We have 10 crystals of space group Pmm2 and want the one with a density of 4.7 g/cm³, allowing 0.2 g/cm³. The density is calculated with r2SCAN in VASP 6.6.1 for one candidate at a time.

We already know the mean atomic mass of all candidates. They are listed below.

```
candidate,mean atomic mass (u)
Ba2SrTi3O9,43.32
In4SbP2N,82.12
SnPb3Se4,132.02
K2TaNbO6,44.80
HgPbTeS,141.86
TiAl3,32.20
CdHgTeSe,129.89
AgPtW2,167.66
ZrWSiGe,93.94
GaIn3Sb3P,101.30
```

To choose the next candidate, we use a trend seen in earlier results for crystals of space group Pmm2: those with a higher mean atomic mass mostly have a higher density. Our first run is for ZrWSiGe, which gives 9.2 g/cm³. The value is too high, so we choose Ba2SrTi3O9, which has a lower mean atomic mass of 43.32 u. The calculation gives 5.7 g/cm³. That is too high, so the next candidate should have a lower mean atomic mass: TiAl3, with 32.20 u. It gives 3.4 g/cm³. The search ends here without a hit. The rule that guided it, combined with what we computed, points to a mean atomic mass somewhere from 32.20 u to 43.32 u. There is no untried candidate in that interval, so we stop. For the record, the closest result was the one for Ba2SrTi3O9, at 5.7 g/cm³.